At which biaxial strain in the (0001) plane does the in-plane stress of ZnCd2HgS4 (P3m1) reach 1.2 GPa, within 0.1 GPa? Calculations with PBE+D3(BJ) in CP2K 2026.2 can answer this. Runs were possible at a fixed set of settings only. These were -1.6, -0.8, +0.8 and +1.6 %.

At −1.6 %, the calculation gives −1.5 GPa. The search tries +0.8 % next and gets 0.7 GPa. The reason for this choice is simple. The value was too low, and more stretching needs more tensile stress. A straight line through the last two runs hits the target at about +1.35 %. The nearest available setting is +1.6 %. It gives 1.4 GPa. The search ends without a match. The target of 1.2 GPa lies between the results for +0.8 % and +1.6 %, two neighbouring settings. Neither result is within the tolerance. The closest is +1.6 %, with 1.4 GPa. A straight line between the two results reaches the target at about +1.37 %.